Pressure and the lattice parameter b of Rb2SrSnIBr5 (Pmmm)

At which pressure does the lattice parameter b of Rb2SrSnIBr5 (Pmmm) reach 5.900 Å, within 0.007 Å? LDA calculations in SIESTA 5.4.2 answer this. Calculations are available only at 0, 0.5, 1 and 2 GPa.

At 0 GPa, the starting point, the result is 5.986 Å. The current result is too high, and pressure usually shortens the lattice parameters. The search therefore moves to 0.5 GPa. This gives 5.942 Å.

A straight line through the last two runs reaches the target at about 0.98 GPa. The nearest available setting, 1 GPa, gives 5.904 Å. This is within the tolerance of the target, and the search ends after three runs.